**A search of crystals that contain silicon for a chosen mean nearest-neighbour distance**

The aim is to identify, among 11 crystals that contain silicon, a crystal with a mean nearest-neighbour distance of 2.4983 Å within 0.0100 Å, calculating the mean nearest-neighbour distance of one candidate after another with PET-OMAD-S in UPET 0.3.1.

The mean atomic mass of every candidate is already known and is listed below.

| candidate | structure | mean atomic mass (u) |
|---|---|---|
| HfTi3Si6Ge2 | P2 | 53 |
| Si13Sn | R3 | 35 |
| Ti3VSi2Ge2 | Pm | 49 |
| Li8SiGeO8 | Amm2 | 16 |
| SiGe15 | P3m1 | 70 |
| HfSiGe2 | P-4m2 | 88 |
| AgSiB | P6_3/mmc | 49 |
| YOs2ReSi2 | Cmmm | 119 |
| Zr2HfMoSi4 | Pmmm | 71 |
| HfTi2MoSi8 | Pm | 50 |
| ZrPtSi | P4_222 | 105 |

Within crystals that contain silicon, previous results suggest that a higher mean atomic mass usually comes with a larger mean nearest-neighbour distance, so the mean atomic mass serves as a guide.

1. First to be calculated is Zr2HfMoSi4, which comes out at 2.6342 Å.
2. Since the result lies above the target, the next candidate should have a lower mean atomic mass. The crystal HfTi3Si6Ge2, with 53 u, gives 2.5752 Å.
3. The last two results, taken on a straight line, point to a mean atomic mass of about 30 u, so Si13Sn is chosen, whose mean atomic mass of 35 u is closest among those left. It gives 2.3628 Å.
4. To bring the result up, a crystal with a higher mean atomic mass is needed, and HfTi2MoSi8, with a mean atomic mass of 50 u, gives 2.5024 Å.

This result lies within the tolerance, and the crystal is the one sought.